**Which of the crystals of three elements meets a target density**

To find a density of 3.850 g/cm³, within 0.100 g/cm³, among 9 crystals of three elements, we evaluate the candidates one at a time with SevenNet-l3i5 in SevenNet 0.13.0.

Each candidate's mean atomic mass is known in advance, as the following table shows.

| candidate | mean atomic mass (u) |
|---|---|
| Ba3Zr2Te7 (I4/mmm) | 124 |
| MgTiO3 (R-3) | 24 |
| CaMgF4 (Cmmm) | 23 |
| ZrTiN (P4/nmm) | 51 |
| Zr2CN (Pmmn) | 52 |
| Si2GeSn (Pmm2) | 62 |
| Al3Cu3Pt2 (P-6m2) | 83 |
| SrCu2O3 (Pmmn) | 44 |
| Cu3SeO2 (P-6m2) | 50 |

For crystals of three elements, earlier results link a higher mean atomic mass to a higher density in most cases, and the search relies on this link. The search starts with ZrTiN, whose density comes out at 5.879 g/cm³. To bring the result down, the next candidate is CaMgF4, whose mean atomic mass of 23 u is lower. It gives 2.817 g/cm³. A straight line through the last two results puts the target at a mean atomic mass of about 32 u. Of the candidates left, MgTiO3 comes nearest with 24 u, and it gives 3.784 g/cm³. This crystal is the one the search looks for, so the search ends.